The aim was to find the biaxial strain in the (001) plane at which KF (rock salt) has a minimum direct gap of 6.170 eV, to within 0.010 eV, using PBEsol calculations in VASP. The available runs are restricted to -1, 0, +1 and +2 %, and intermediate settings were not computed.

A first calculation at -1 % yields 6.198 eV.

With the first run at an extreme setting giving too high a value, there was only one way to go, and 0 % was run next, giving 6.127 eV.

Between the neighbouring settings -1 % and 0 % the result crosses the target of 6.170 eV, but neither lies within the tolerance, so no available setting fits. Of the two, -1 % comes closest with 6.198 eV, and a linear estimate puts the target at about -0.6 %.